The candidates are 11 crystals of space group P31m that contain carbon. The goal is a formation energy of -0.574 eV/atom, within 0.030 eV/atom. Each candidate is calculated separately with PBEsol in VASP 6.6.1.

Earlier calculations provide the starting data. The table lists the volume per atom for each candidate.

```
candidate     volume per atom (Å³)
TiMoC                       12.285
HfMoC                       13.719
Zr3Hf3C5N                   12.316
TaNbC                       13.669
Al2InSi3C3N3                11.073
Ta2WMo3C3N3                 10.164
Zn3Si2GeC3S3                14.197
Zr2Hf3TiC3N3                11.661
TaVCN                        9.899
ZrMoC                       14.040
Si3GePb2C6                  12.914
```

The choice of candidates is guided by earlier results for crystals of space group P31m that contain carbon. In these, the formation energy is mostly higher when the volume per atom is larger.

The search starts with Al2InSi3C3N3. The result is -0.627 eV/atom. The result lies below the target. The search moves to a larger volume per atom. The next candidate is Zr2Hf3TiC3N3, with 11.661 Å³. It yields -1.305 eV/atom. The result for Zr2Hf3TiC3N3 moved away from the target, against the rule of thumb. So the volume per atom is not all that counts. The search continues. Since the value is too low, the next crystal needs a larger volume per atom. ZrMoC has a volume per atom of 14.040 Å³. Its calculated value is -0.460 eV/atom. From the two latest results, a linear estimate puts the target at a volume per atom of 13.719 Å³. The next candidate is HfMoC, whose volume per atom is 13.719 Å³. The calculation gives -0.509 eV/atom. A linear estimate from the last two results points to a volume per atom of about 13.293 Å³. The closest remaining candidate is TaNbC, with 13.669 Å³. Its result is -0.593 eV/atom. This crystal is the one that was looked for. The search ends here.